This page records a search for the biaxial strain in the (010) plane at which the mean nearest-neighbour distance of VO2 (Pnma) comes to 1.842 Å, with a tolerance of 0.001 Å. All runs use PBEsol in the unnamed plane-wave code. The set of possible runs is fixed: -2.4, -1.6, -0.8 and 0 %.

Starting at 0 %, the result is 1.846 Å. The current value is too high. It is known that stretching a crystal usually moves its atoms apart, so -0.8 % is the sensible next step. The run at -0.8 % gives 1.842 Å. The result lies within the tolerance, which ends the search after two runs.